Which of the crystals of space group R-3m that contain oxygen has the band gap we need

I looked for one of 10 crystals of space group R-3m that contain oxygen with a band gap of 1.432 eV within 0.200 eV, calculating the candidates one by one with WC in SIESTA. The structures had already been relaxed with r2SCAN before any of these calculations. We already have the mean atomic mass for all of them, as listed here.

<table>
<tr><th>candidate</th><th>mean atomic mass (u)</th></tr>
<tr><td>NaCoO2</td><td>28</td></tr>
<tr><td>CaLaPO</td><td>56</td></tr>
<tr><td>LaCuPO</td><td>62</td></tr>
<tr><td>ZrNbO4</td><td>41</td></tr>
<tr><td>K2MgC2O6</td><td>20</td></tr>
<tr><td>LaZnPO</td><td>63</td></tr>
<tr><td>LaMgPO</td><td>53</td></tr>
<tr><td>K2CaC2O6</td><td>22</td></tr>
<tr><td>InAgO2</td><td>64</td></tr>
<tr><td>K2SrC2O6</td><td>26</td></tr>
</table>

I chose candidates with one trend in mind: in earlier results for crystals of space group R-3m that contain oxygen, those with a higher mean atomic mass tend to have a smaller band gap.

1. First up was LaCuPO, at 0.000 eV.
2. The value falls short, which calls for a lower mean atomic mass. ZrNbO4, with 41 u, gave 0.000 eV.
3. Too low, so I moved to a crystal with a lower mean atomic mass, namely K2CaC2O6 (22 u), which gave 4.386 eV.
4. Since the result is above the target, I picked NaCoO2, whose mean atomic mass is higher, at 28 u. It came out at 0.780 eV.
5. Fitting a straight line to the last two results gives a mean atomic mass of 27 u or so for the target. Among the rest, K2SrC2O6 is closest at 26 u, and its value came to 4.012 eV.

No luck, I'm sorry to say. The search is done, and whilst the results and the guiding rule suggest a mean atomic mass somewhere from 26 u to 28 u, there isn't an untried candidate within those bounds. Of everything tested, NaCoO2 came nearest, at 0.780 eV.